# Which strain along [010] under uniaxial stress gives Zn2As3I (C2/c) the wanted band gap

To find the strain along [010] under uniaxial stress at which the band gap of Zn2As3I (C2/c) is 1.58 eV, within 0.01 eV, I ran a series of calculations with HSE06@PBE in GPAW. The crystal structures themselves had been relaxed beforehand with PBE. Runs are possible only at -1.5, -0.75, 0, +0.75 and +1.5 %, so that is the set of settings to choose from.

My starting point was 0 %, and the result there was 1.60 eV.

Since the result was too high and one point alone gives no direction, I added a run at -1.5 %, which came out at 1.64 eV.

A straight line through the last two runs reaches the target at about +0.75 %, and the nearest setting available is +0.75 %, which gave 1.58 eV.

Since this lies within the tolerance, the search was complete after three runs.